Matching a required minimum optical phonon frequency within a set of crystals of three elements

This entry documents a search among 12 crystals of three elements for a minimum optical phonon frequency of 116 cm⁻¹ (tolerance 4 cm⁻¹), evaluating candidates individually with PBE+D3(BJ) in VASP 6.6.1.

For reference, the volumes per atom of the candidates, taken from earlier calculations, are as follows.

| candidate | structure | volume per atom (Å³) |
|---|---|---|
| Hf3Se5S | P3m1 | 23.76 |
| CdSnO2 | I4mm | 18.38 |
| TiCdCl6 | C2 | 25.53 |
| Hf3PtS8 | P2/m | 20.76 |
| Li2MgO2 | P-3m1 | 8.31 |
| MgZnO2 | P3m1 | 11.98 |
| ZrTiCl8 | P2 | 26.18 |
| HfI2F2 | Cmmm | 30.92 |
| AlBiO3 | R3c | 11.08 |
| As2Se2S | Cm | 22.17 |
| TiPtS4 | P3m1 | 18.80 |
| BiSbS3 | R3m | 24.52 |

In earlier results for crystals of three elements, the minimum optical phonon frequency was mostly lower when the volume per atom was larger. This tendency is used to select among the candidates.

1. The first calculation, for Li2MgO2, yields 315 cm⁻¹.
2. As the result exceeds the target, the next candidate should have a larger volume per atom. BiSbS3, with 24.52 Å³, yields 49 cm⁻¹.
3. The straight line through the two most recent results reaches the target at a volume per atom of about 20.44 Å³. Hf3PtS8, whose volume per atom of 20.76 Å³ is nearest, yields 41 cm⁻¹.
4. Contrary to the tendency assumed, Hf3PtS8 gives a result further from the target. Other factors besides the volume per atom evidently play a part. Since the result is below target, MgZnO2 is chosen for its smaller volume per atom of 11.98 Å³. It gives 129 cm⁻¹.
5. The value is above the target. Next comes a crystal with a larger volume per atom: CdSnO2, at 18.38 Å³. Its result is 117 cm⁻¹.

With this result the target of 116 cm⁻¹ is met within the tolerance, and this crystal is therefore the answer.